The target is a shear modulus of 55.6 GPa, with a tolerance of 4.0 GPa, among 12 crystals of space group P3m1. Each candidate is calculated in turn with PET-MAD-S 1.6 in UPET.

For each candidate, the mean nearest-neighbour distance is already known from earlier calculations:

```
candidate  mean nearest-neighbour distance (Å)
GaInP2                                   2.412
Y2MgAg2Sn                                2.890
AlCu2Ag                                  2.519
CuSbS2                                   2.392
ScAlIn4N6                                2.075
InCuAgAu                                 2.744
SiSnC2                                   1.982
Cu2BrCl                                  2.350
ZnPbSeS                                  2.524
Si5Pb3                                   2.490
Ti3Al2WC2                                2.281
Pb3TeSeS                                 3.082
```

The choice of candidates follows a pattern seen in earlier results for crystals of space group P3m1: a larger mean nearest-neighbour distance mostly comes with a lower shear modulus.

The search begins with InCuAgAu, which gives 19.9 GPa. With the result too low, GaInP2 follows, having a smaller mean nearest-neighbour distance of 2.412 Å. It gives 38.2 GPa. Drawing a straight line through the last two points, the target lies near a mean nearest-neighbour distance of 2.096 Å. The closest candidate left is ScAlIn4N6, at 2.075 Å, with a result of 58.0 GPa. The search ends here, since this crystal meets the target of 55.6 GPa.